**Matching a required maximum zone-centre phonon frequency without LO shift within crystals that contain indium**

The search covers 13 crystals that contain indium, and ends when a candidate with a maximum zone-centre phonon frequency without LO shift of 195 cm⁻¹, within 20 cm⁻¹, is found. Each MACE-MPA-0+D3(BJ) calculation is done in MACE 0.3.16.

Earlier calculations give the following bulk modulus for the candidates:

```
candidate          bulk modulus (GPa)
Ga3In2As5 (Cm)                  62.24
GaInSb2 (P3m1)                  48.35
AlIn3O6 (Cm)                   115.41
Ga2In3As3P2 (R3m)               64.07
ScAlIn2N4 (P-42m)              134.18
Lu2AlGaIn2N6 (Pm)              205.49
Al2InSbAs2 (Imm2)               65.73
Ga3In3TeSe5 (Cm)                29.70
In6Te2Se3S (Cm)                 22.77
GaInCu2O4 (P-3m1)              132.38
InSb (wurtzite)                 44.12
Al2InAs3 (C222)                 75.97
InCuSeS (Cc)                    66.31
```

In earlier results for crystals that contain indium, those with a higher bulk modulus have mostly had a higher maximum zone-centre phonon frequency without LO shift. This trend, which holds for crystals that contain indium, is used to guide the choice.

The first calculation, for Ga3In2As5, gives a maximum zone-centre phonon frequency without LO shift of 253 cm⁻¹.

Too high, so GaInSb2 is chosen next for its lower bulk modulus of 48.35 GPa. Its result is 204 cm⁻¹.

With this result the crystal sought has been found, and the search ends.